The task here is to find the pressure at which the maximum zone-centre phonon frequency without LO shift of TaSi (P6_3/mmc) comes to 457.7 cm⁻¹, within 1.0 cm⁻¹. We answer it by calculation with MACE-MPA-0 in MACE. Calculations are available only at the following settings: 0, 1.5, 3 and 4.5 GPa.

The first run, at 0 GPa, gives 437.5 cm⁻¹.

Because the opening run used a setting at the end of the range and fell short, every remaining candidate lies on a single side of it. We take 3 GPa next and obtain 450.9 cm⁻¹.

Drawing a straight line through the last two results, we expect the target at about 4.5 GPa. The closest setting we can use is 4.5 GPa. It gives 457.4 cm⁻¹.

That is within the tolerance, and the search stops here.

For reference, the runs are gathered below in the sequence in which they were performed.

```
pressure (GPa)  max. phonon at Γ, no LO shift (cm⁻¹)
0                                              437.5
3                                              450.9
4.5                                            457.4
```